## Screening barium-doped crystals for a target change in volume per atom

The task is to find, among 10 barium-doped crystals, a crystal whose change in volume per atom is −1.986 % within 0.200 %. Each candidate is computed in turn with PBE in Quantum ESPRESSO.

For each candidate, the distance to the site's neighbours from earlier calculations is listed here.

| candidate | crystal structure | defect | mean distance to neighbours (Å) |
|---|---|---|---|
| Rb | bcc | Ba-doped, cell of 32 atoms | 4.8715 |
| K2TiF6 | P-3m1 | Ba-doped, cell of 27 atoms | 2.8843 |
| Cs2SnCl6 | Fm-3m | Ba-doped, cell of 36 atoms | 3.5293 |
| K2CaC2O6 | R-3m | Ba-doped, cell of 44 atoms | 2.9511 |
| ScN | rock salt | Ba-doped, cell of 32 atoms | 2.4974 |
| SrGe2 | CdI2 type | Ba-doped, cell of 27 atoms | 3.2146 |
| Cs | hcp | Ba-doped, cell of 36 atoms | 5.3391 |
| LaIn3 | Cu3Au type | Ba-doped, cell of 32 atoms | 3.4588 |
| CsCdF3 | cubic perovskite | Ba-doped, cell of 40 atoms | 3.0020 |
| La5YO9 | P3m1 | Ba-doped, cell of 45 atoms | 2.5821 |

To guide the choice, we use a trend from earlier results for barium-doped crystals: those with a larger distance to the site's neighbours mostly have a smaller change in volume per atom. We begin with Ba-doped K2CaC2O6 and obtain 1.584 %. Too high, then. Next is Ba-doped Rb, whose distance to the site's neighbours of 4.8715 Å is larger, and it yields −0.984 %. To bring the value down, Ba-doped Cs is calculated (distance to the site's neighbours 5.3391 Å, larger): −2.090 %. That result matches the target of −1.986 %, and the search stops after three runs.